The biaxial strain in the (010) plane at which TiVSi4 (Amm2) reaches a target in-plane stress

We look for the biaxial strain in the (010) plane that brings the in-plane stress of TiVSi4 (Amm2) to -1.740 GPa within 0.400 GPa, calculating with SevenNet-l3i5 in SevenNet 0.13.0. We can perform runs at -2.4, -1.2, +1.2 and +2.4 %, but at no other settings.

Starting at +2.4 %, the result is 3.693 GPa. The value so far is too high. Since more stretching needs more tensile stress, the next run moves to +1.2 %, which gives 1.889 GPa.

A linear estimate from the last two points puts the target near -1.2 %, so the run is made at -1.2 %, the closest setting available, and gives -1.819 GPa. This value satisfies the tolerance, so the protocol stops at this point.